We search 13 crystals of two elements for one with a volume per atom of 27.74 Å³, allowing 0.80 Å³ either way. Each candidate is calculated on its own, with PBE+D4 in CP2K.

We already have the mean atomic mass for all candidates, as listed here:

| candidate | structure | mean atomic mass (u) |
|---|---|---|
| CdS5 | Pmn2_1 | 45.5 |
| SiC | rock salt | 20.0 |
| Li2Se | antifluorite | 31.0 |
| InSe | R3m | 96.9 |
| CuAu2 | P6_3/mmc | 152.5 |
| InSe | P6_3/mmc | 96.9 |
| NaTl | Fd-3m | 113.7 |
| Bi8Te9 | R-3m | 165.9 |
| Al2Cu | I4/mcm | 39.2 |
| MgTe | zinc blende | 76.0 |
| CdTe | zinc blende | 120.0 |
| Li2S | antifluorite | 15.3 |
| InAs | Immm | 94.9 |

We can use a trend seen in earlier results for crystals of two elements. Those with a higher mean atomic mass mostly have a larger volume per atom, which tells us where to look.

We begin with Al2Cu, and the result is 14.35 Å³. The value is below the target. We move to a higher mean atomic mass and pick CdTe, with 120.0 u, which gives 35.14 Å³. With a straight line through the last two results, the target should be at a mean atomic mass of about 91.2 u. Nearest to that among the rest is InAs, at 94.9 u, which gives 23.03 Å³. To bring the value up, we go to a crystal with a higher mean atomic mass: NaTl, at 113.7 u. This gives 27.46 Å³. We have found our crystal, so the search is finished.